Finding the thickness of a film with (11-20) faces that gives TaNbN2 (P-6m2) a wanted mean nearest-neighbour distance

For TaNbN2 (P-6m2), we search for the thickness of a film with (11-20) faces that yields a mean nearest-neighbour distance of 2.032 Å, allowing a deviation of 0.004 Å. Each trial is a calculation with PET-OMAD-S in UPET. A run is possible at each of 4.4, 5.9, 7.4 and 8.9 Å, and these are the only settings we can use.

At 5.9 Å, the initial run gives a value of 2.071 Å. Because the value exceeds the target and one point alone does not reveal the trend, we add a run at 8.9 Å, which yields 2.114 Å.

That step was in the wrong direction, and a run on the other side, at 4.4 Å, yields 2.033 Å. This lies within the tolerance of the target, so the search ends here.